We look for the share of Ga replaced by In at which the volume per atom of Ga6As5P (Cm) reaches 25.83 Å³, within 0.40 Å³, and answer this with r2SCAN calculations in VASP 6.6.1. At present the workflow accepts just the settings 0, 16.7, 50, 83.3 and 100 %.

The first result is 23.18 Å³, at 16.7 %. We are below the target, but one result cannot show the direction. A second run at 0 % gives 22.29 Å³. That step moves away from the target. We therefore try 83.3 %, on the other side, and get 26.97 Å³. A linear estimate from the last two runs puts the target near 63 %. We run the nearest available setting, 50 %, and get 25.02 Å³. The results for the neighbouring settings 50 % and 83.3 % straddle 25.83 Å³, and neither is close enough. The search settles on 50 %, the closer of the two, with 25.02 Å³. A linear fit between them reaches the target at about 64 %.

The following table collects every run from the steps above in the order we carried them out.

| share replaced (%) | volume per atom (Å³) |
|---|---|
| 16.7 | 23.18 |
| 0 | 22.29 |
| 83.3 | 26.97 |
| 50 | 25.02 |